A value of the share of Br replaced by I is sought for which CsBr (CsCl type) has a transverse speed of sound of 1.319 km/s, within 0.007 km/s. The transverse speed of sound is calculated with PBEsol using Quantum ESPRESSO. No settings other than 0, 25, 75 and 100 % are available for runs.

The first run, at 25 %, gives 1.388 km/s. As the result is too high and a single run does not indicate the direction, a second calculation is performed at 0 %, yielding 1.433 km/s. From a straight line through the two latest points, the target is expected at about 63 %. A run at 75 %, the nearest possible setting, gives 1.323 km/s. The tolerance is met, and no further runs are needed. In all, three runs were made.